Searching crystals of space group Pm that contain nitrogen for a wanted band gap

Goal: a band gap of 3.251 eV, within 0.070 eV, among 11 crystals of space group Pm that contain nitrogen. Method: HSE06@PBE in GPAW, applied to one candidate after another. Structure relaxation was done separately, with r2SCAN. For each candidate, the mean atomic mass is already known:

| candidate | mean atomic mass (u) |
|---|---|
| SiGe2Sn3N8 | 45.82 |
| Si3Ge3N8 | 29.59 |
| Ga7BN8 | 38.18 |
| La2Lu2N3F3 | 72.68 |
| ZnAl2SiN4 | 25.43 |
| ZnAl2SnN4 | 36.76 |
| Zr3SiGe2N8 | 39.93 |
| Y2GaInN4 | 52.30 |
| ZnAl2GeN4 | 31.00 |
| KNaH4N2 | 11.77 |
| Si2Ge3SnN8 | 36.06 |

For crystals of space group Pm that contain nitrogen, mean atomic mass and band gap tend to move in opposite directions. A higher mean atomic mass mostly means a smaller band gap. This trend steers the search.

1. First candidate: Ga7BN8, with a band gap of 3.563 eV.
2. The last result is too high. So the next candidate has a higher mean atomic mass: SiGe2Sn3N8, at 45.82 u. It gives 2.319 eV.
3. Drawing a straight line through the last two results gives about 40.10 u for the mean atomic mass. Of those left, Zr3SiGe2N8 (39.93 u) is nearest: 3.246 eV.

This is the crystal we were looking for. Its result matches the target, 3.251 eV.